**Finding the biaxial strain in the (111) plane that gives NaBr (rock salt) a chosen density**

The aim is to find the biaxial strain in the (111) plane at which the density of NaBr (rock salt) reaches 3.10 g/cm³, within 0.01 g/cm³. Calculations with PBE in VASP answer this. The calculations are available only at the following settings: -1.5, -0.75, 0, +0.75 and +1.5 %.

The initial setting is 0 %. It gives 3.13 g/cm³. The last result was too high. The correction follows from the fact that stretching a crystal usually lowers its density. The next run was made at +1.5 %. This gave 3.08 g/cm³. A linear estimate puts the target at roughly +0.90 %. The nearest setting, +0.75 %, gives 3.10 g/cm³. This value is within the tolerance. The search ends after three runs.